### Crystals of space group Cm: selection by bulk modulus

Calculations with PET-MAD-S 1.6 in UPET are made for one candidate after another, to find which of 14 crystals of space group Cm has a bulk modulus of 156.2 GPa within 8.0 GPa. The volume per atom of every candidate is known from previous calculations and is tabulated as follows.

```
candidate      volume per atom (Å³)
Al2GaIn3As3N3                18.853
Si7C5                        11.987
YSc3InN5                     12.269
TaV3B4                        9.628
In4SbP2N                     24.552
ScAl3In4N8                   13.305
Zn3Hg3Te4Se2                 29.866
Al5Ga3As4P4                  22.086
AlGa5Sb3P3                   24.275
ZrHf5AlGaN2                  16.609
Ga7Sb3P4                     23.586
HfTa2Nb4N7                   10.957
Ca2Mg4AsN3                   15.569
GaIn5As3P3                   26.112
```

Among crystals of space group Cm, a larger volume per atom has in earlier results mostly gone with a lower bulk modulus. The search makes use of this.

The search begins with AlGa5Sb3P3. Its bulk modulus is calculated as 61.8 GPa.

The value lies below the target. The next candidate has a smaller volume per atom: Ca2Mg4AsN3, at 15.569 Å³, which gives 82.3 GPa.

The result falls short of the target, so the search turns to a smaller volume per atom. With TaV3B4, whose volume per atom is 9.628 Å³, the value is 248.6 GPa.

Drawing a straight line through the two latest results gives a volume per atom of about 12.929 Å³. ScAl3In4N8, with 13.305 Å³, is closest among those left and yields 163.1 GPa.

The calculation for ScAl3In4N8 gives 163.1 GPa, which meets the target after four runs.